**What share of S replaced by Te gives ZnS (wurtzite) the gap between filled and empty levels we are after**

Calculations with HSE06, run in the unnamed plane-wave code, are used to find the share of S replaced by Te that brings the gap between filled and empty levels of ZnS (wurtzite) to 3.351 eV, allowing 0.100 eV either way. The choice is limited, as the calculations can be carried out only at 0, 5.56, 12.5 and 25 %.

Starting at 25 %, we obtain 1.192 eV. The search began at an extreme setting, and the result came out too low. That leaves settings on one side only. Trying 5.56 % next gives 3.046 eV. The linear estimate from the two latest runs is about 2.4 %. Running at 0 %, the nearest possible setting, gives 3.349 eV. This falls within the tolerance of the target, and the search ends after three runs.